The aim here is to find the biaxial strain in the (001) plane at which Cr3Si (Pm-3n) has a density of 6.73 g/cm³, within 0.01 g/cm³. The density was calculated with PBEsol in GPAW 26.7.0. The setting can take only the values 0, +1, +2 and +3 %, and no other values were available for the calculations.

The search begins at 0 %, with a result of 6.84 g/cm³. Our value is too high. We know that stretching a crystal usually lowers its density, so the next setting to try is +1 %, and it yields 6.74 g/cm³. That result lies within the tolerance, so the search stops after two runs.